## Biaxial strain in the (0001) plane and the density of Ga3As2P (P3m1)

Target: a density of 4.71 g/cm³ for Ga3As2P (P3m1), within 0.01 g/cm³. Variable: biaxial strain in the (0001) plane. Method: PBE in the unnamed plane-wave code. The set of possible settings is fixed. It consists of 0, +0.5, +1 and +1.5 %.

A first calculation at 0 % yields 4.75 g/cm³.

Because stretching a crystal usually lowers its density and the current value is too high, the next setting to try is +0.5 %. This yields 4.71 g/cm³.

The target was 4.71 g/cm³. This result is within the tolerance, so the search ends.